The target was a band gap of 3.29 eV, within 0.02 eV, among 8 crystals of space group P4mm that contain oxygen. Calculations used HSEsol in the unnamed code, one candidate at a time. The geometries came from an earlier relaxation with PBEsol.

Each candidate's mean atomic mass was available in advance and is tabulated here.

| candidate | mean atomic mass (u) |
|---|---|
| ZrTiPb2O6 | 65 |
| PbTiO3 | 61 |
| CaTiO3 | 27 |
| HfTiPb2O6 | 74 |
| TiSnPb2O6 | 68 |
| Sr2ZrTiO6 | 41 |
| SrTiO3 | 37 |
| BaTiO3 | 47 |

The search drew on earlier results for crystals of space group P4mm that contain oxygen, in which a higher mean atomic mass mostly coincided with a smaller band gap.

First, BaTiO3 was calculated. Its band gap came out as 3.25 eV.

Too low. A lower mean atomic mass was sought, and SrTiO3, at 37 u, gave 3.30 eV.

This was the crystal sought, and the search for 3.29 eV ended after two runs.